The band gap of Tl3AsSe3 (R3m) was calculated with CP2K at the PBE level for several values of the pressure, until a value of 0.58 eV was reached within 0.03 eV. The search is limited to the values 0, 1, 2 and 3 GPa, at which calculations can be performed.

A first run at 0 GPa gave 0.92 eV. The first run sat at the edge of the available settings and exceeded the target. The search therefore moved inward to 1 GPa, where the result was 0.60 eV. The target of 0.58 eV is thus met within the tolerance, and the search was concluded after two runs.